This section determines the biaxial strain in the (001) plane that gives AgSnF6 (P-1) a volume per atom of 13.54 Å³, within 0.03 Å³, from PBEsol calculations in SIESTA. The available settings are limited to -3, -1.5, 0, +1.5 and +3 %.

The first run, at +3 %, gives 14.15 Å³. The current value is too high. Since stretching a crystal usually gives it more volume, the next run uses +1.5 % and gives 13.99 Å³. The last two runs define a straight line that meets the target at about -2.7 %. We therefore calculate at -3 %, the nearest option, which gives 13.52 Å³. This lies within the tolerance of the target, and the search ends here.